**Matching a wanted lattice parameter a within a set of crystals of space group Cmmm that contain hydrogen**

Calculations with PBEsol in GPAW were made one candidate at a time to find which of 10 crystals of space group Cmmm that contain hydrogen had a lattice parameter a of 6.3577 Å, with a tolerance of 0.0300 Å.

Before the search, the mean atomic mass of every candidate was available. These values are listed in the table that follows.

| candidate | mean atomic mass (u) |
|---|---|
| KAl2TlH8 | 25.46 |
| ZnCdH2F2 | 36.30 |
| ZrCoH2 | 38.04 |
| FeSnH2 | 44.14 |
| ZrNiH2 | 37.98 |
| RbKAl2H8 | 15.55 |
| ZrFeH2 | 37.27 |
| MgZnH2F2 | 21.62 |
| SrZnH2F2 | 32.17 |
| NaMnH4 | 13.66 |

Previous results had indicated that, among crystals of space group Cmmm that contain hydrogen, a higher mean atomic mass usually meant a smaller lattice parameter a, and candidates were chosen with this in view.

1. A first calculation, for KAl2TlH8, gave a lattice parameter a of 6.8352 Å.
2. The result exceeded the target, and a candidate with a higher mean atomic mass was chosen, ZrCoH2 at 38.04 u. This gave 6.3742 Å.

This result met the target of 6.3577 Å within the tolerance, so the crystal sought had been identified after two runs.